We look for a crystal among 9 crystals of space group Ia-3 whose formation energy is −3.91 eV/atom, to within 0.10 eV/atom. Each candidate is calculated in turn with r2SCAN, using the unnamed plane-wave code. Previous calculations have established the volume per atom of each candidate. These values are collected here.

| candidate | volume per atom (Å³) |
|---|---|
| Cd3P2 | 23.7 |
| Mg3P2 | 21.7 |
| Zn3P2 | 18.2 |
| Sc2O3 | 11.9 |
| La2O3 | 18.4 |
| Be3P2 | 13.2 |
| Hg3P2 | 24.7 |
| In2O3 | 13.1 |
| Gd2O3 | 15.8 |

Earlier results for crystals of space group Ia-3 show that those with a larger volume per atom mostly have a higher formation energy. This guides the choice of the next candidate.

1. A first calculation, for Zn3P2, yields −0.25 eV/atom.
2. To bring the value down, we go to a smaller volume per atom. The candidate Sc2O3, at 11.9 Å³, gives −3.87 eV/atom.

This crystal therefore meets the requirement, which completes the search.